# Selecting one of the crystals of space group R3m by its minimum direct gap

Target: a minimum direct gap of 1.70 eV, within 0.08 eV, among 11 crystals of space group R3m. Method: PBEsol+D3(BJ) in GPAW, one candidate per run. The geometries come from a prior relaxation with r2SCAN, a method other than the one used for the properties.

The following table lists the candidates with their mean atomic mass, which is known beforehand.

| candidate | mean atomic mass (u) |
|---|---|
| Al2SbAs | 63 |
| RbBrO3 | 43 |
| RbSe3Br | 80 |
| AgNO3 | 34 |
| AlGaAsP | 51 |
| Ag6SbPTe6 | 112 |
| Ga2AsP | 61 |
| Ga2O3 | 37 |
| GaBAsP | 47 |
| MgZnO2 | 30 |
| CuCSN | 30 |

In earlier results for crystals of space group R3m, those with a higher mean atomic mass mostly had a smaller minimum direct gap. This trend is used to decide which candidate to try next.

The first candidate is RbBrO3, with a minimum direct gap of 3.84 eV.

Because the last result exceeds the target, Ag6SbPTe6 is taken next for its higher mean atomic mass of 112 u. Its result is 0.51 eV.

A linear estimate from the last two results places the target near a mean atomic mass of 87 u. The closest remaining candidate is RbSe3Br, with 80 u, which yields 1.09 eV.

Assuming a linear relation through the last two results, the target corresponds to a mean atomic mass of about 46 u. The remaining candidate closest to this is GaBAsP, with a mean atomic mass of 47 u, and it yields 1.17 eV.

The search is concluded at this step. Given the rule that guided it and the values obtained, the mean atomic mass sought lies between 43 u and 47 u. Among the candidates that have not been tried, there is none in this range. For comparison, the closest result was that of GaBAsP, at 1.17 eV, after four runs in total.